I ask which of 8 crystals of space group C2 has a minimum direct gap of 3.807 eV, within 0.200 eV, and calculate the minimum direct gap for one candidate at a time with HSE03 in VASP 6.6.1. The structures used here had been relaxed beforehand with r2SCAN, not with the method of the calculations themselves.

The table below gives the known mean atomic mass of all candidates.

| candidate | mean atomic mass (u) |
|---|---|
| Hf3Si3N8 | 52 |
| Rb2NaTi2AgO6 | 41 |
| Si2SnO6 | 30 |
| TiSn3Se2S6 | 63 |
| Si2CO6 | 18 |
| BaSr2Sn3O6 | 64 |
| TiSi2O6 | 22 |
| Si2GeO6 | 25 |

Earlier results for crystals of space group C2 show that those with a higher mean atomic mass mostly have a smaller minimum direct gap, and I use this to guide the choice. The first candidate is Si2GeO6, and its minimum direct gap comes out as 6.676 eV. That is too high, so I turn to a crystal with a higher mean atomic mass: Hf3Si3N8, whose mean atomic mass is 52 u. It gives 2.718 eV. The linear estimate through the last two points is a mean atomic mass of 45 u. The nearest candidate still open is Rb2NaTi2AgO6, with 41 u. The result is 3.754 eV. This crystal fits 3.807 eV, and it ends the search after three runs.